Biaxial strain in the (0001) plane and the static permittivity of GaN (wurtzite)

PBE calculations in the unnamed plane-wave code locate the biaxial strain in the (0001) plane that gives GaN (wurtzite) a static permittivity of 11.18, within 0.06. The available runs cover -2, -1, 0, +1 and +2 % and no settings in between.

A first calculation at 0 % returns 10.88. With the value too low and only one run done, we test −2 % to find the direction. It returns 10.38. From the last two runs, a linear estimate gives about +1.2 %. The closest setting is +1 %, and it gives 11.17. This lies within the tolerance around the target of 11.18, so the search stops after three runs.